**Adjusting biaxial strain in the (100) plane to reach a given volume per atom in Si3SnO8 (C2/m)**

This search finds the biaxial strain in the (100) plane for which Si3SnO8 (C2/m) reaches a volume per atom of 9.116 Å³, with a tolerance of 0.006 Å³. Runs use SevenNet-0 in SevenNet 0.13.0. Calculations can be set up at -0.5, 0, +0.5 and +1 % and at no other settings.

The search begins at 0 %, with a result of 9.069 Å³. The current value is too low, and stretching a crystal usually gives it more volume. The search therefore moves to +0.5 %. The result there is 9.112 Å³. The target is met within the tolerance, which ends the search.